# On the share of P replaced by Sb needed for a given lattice parameter c in AlGa7As5P3 (Pm)

Which share of P replaced by Sb gives AlGa7As5P3 (Pm) a lattice parameter c of 13.09 Å, within 0.03 Å, is determined here by calculations with PBEsol in VASP. Runs could be performed at 0, 33.3, 66.7 and 100 % and at no other settings.

Starting at 33.3 %, the value obtained is 13.29 Å.

This is too high, and one run does not show which way to go, so a second run is made at 66.7 %. It gives 13.48 Å.

Going the other way to 0 % gives 13.08 Å, since the last step led away from the target.

That result is within the tolerance, and no further runs were needed.